I used SevenNet-0 in SevenNet to find which of 15 crystals of space group P-1 reaches a density of 3.044 g/cm³. The tolerance was 0.200 g/cm³, and each run covered one candidate.

For all candidates, the mean atomic mass is known beforehand:

\begin{tabular}{lr}
\hline
candidate & mean atomic mass (u) \\
\hline
Na2CuW2O8 & 46.6 \\
Mg4Zn2CoNiF16 & 27.1 \\
SrAs2H4O8 & 24.6 \\
ZrTi2GeO8 & 32.3 \\
ZnGe2O5 & 36.3 \\
NbMo3 & 95.2 \\
KLi4TaO5 & 29.8 \\
Si2GeSnO8 & 31.3 \\
V4AgBiO12 & 39.6 \\
Ta2NbMoO8 & 56.6 \\
MgAs2H4O8 & 20.4 \\
SiGe2SnO8 & 35.0 \\
CaAs2H4O8 & 21.5 \\
CaZrC4 & 29.9 \\
Nb4S5O5 & 43.7 \\
\hline
\end{tabular}

Earlier results for crystals of space group P-1 show that those with a higher mean atomic mass mostly have a higher density. I used that to choose among the candidates.

I started with SrAs2H4O8, which gives 3.306 g/cm³.

Too high, so I picked CaAs2H4O8, whose mean atomic mass is lower at 21.5 u. Its result is 3.073 g/cm³.

That settles it, after two runs in total.